# Finding a crystal with a wanted defect formation energy among nitrogen interstitials

I searched 14 nitrogen interstitials for a defect formation energy of 1.885 eV, allowing 0.200 eV. The calculations were made with PBE in the unnamed plane-wave code, one candidate after another.

For each candidate, the maximum shift of a host atom has been calculated previously and is given in the following table.

```
candidate  crystal structure                            defect  max. shift of a host atom (Å)
Ni2B                  I4/mcm  N interstitial, cell of 25 atoms                           0.36
AlGaIn4N6                 Cm  N interstitial, cell of 37 atoms                           0.61
In2Ni3S2                R-3m  N interstitial, cell of 29 atoms                           0.39
TaNbN                 P4/nmm  N interstitial, cell of 25 atoms                           0.27
YGa2N3                  P3m1  N interstitial, cell of 25 atoms                           0.42
NbMo2CN2                P3m1  N interstitial, cell of 25 atoms                           0.52
RuWN2                   P3m1  N interstitial, cell of 33 atoms                           0.50
Nb2CrB2               P4/mbm  N interstitial, cell of 31 atoms                           0.21
ZrHf2N4                   Pm  N interstitial, cell of 29 atoms                           0.17
ZrHfCrN3                P3m1  N interstitial, cell of 37 atoms                           0.73
Pt8Si5Ge3                 Pm  N interstitial, cell of 33 atoms                           0.37
In5BN6                    Cm  N interstitial, cell of 37 atoms                           0.80
FePt3                 P4/mmm  N interstitial, cell of 33 atoms                           0.13
Zr2HfN3                 P2/m  N interstitial, cell of 25 atoms                           0.30
```

In earlier results for nitrogen interstitials, the maximum shifts of a host atom and defect formation energies mostly rise together, a larger maximum shift of a host atom going with a higher defect formation energy. I used this when choosing among the candidates. I began with the N interstitial in In5BN6, whose defect formation energy came out as 2.100 eV. The result being too high, the next candidate was the N interstitial in ZrHfCrN3, which has a smaller maximum shift of a host atom (0.73 Å). It gave 2.900 eV. This went against the rule of thumb: with the N interstitial in ZrHfCrN3, the value moved further from the target. Evidently the maximum shift of a host atom is not the only factor, and I continued. As the value was too high, I moved to the N interstitial in NbMo2CN2, whose maximum shift of a host atom of 0.52 Å is smaller. It gave 3.615 eV. The value for the N interstitial in NbMo2CN2 departed from the target rather than approaching it. The maximum shift of a host atom therefore cannot be all that matters, but the search continued. To bring the value down, the next crystal needed a smaller maximum shift of a host atom. I took the N interstitial in Zr2HfN3, with 0.30 Å, and the result was 2.959 eV. As the value was too high, I moved to the N interstitial in ZrHf2N4, whose maximum shift of a host atom of 0.17 Å is smaller. It gave 1.804 eV. That result identifies the crystal I was looking for, and no further candidates were examined.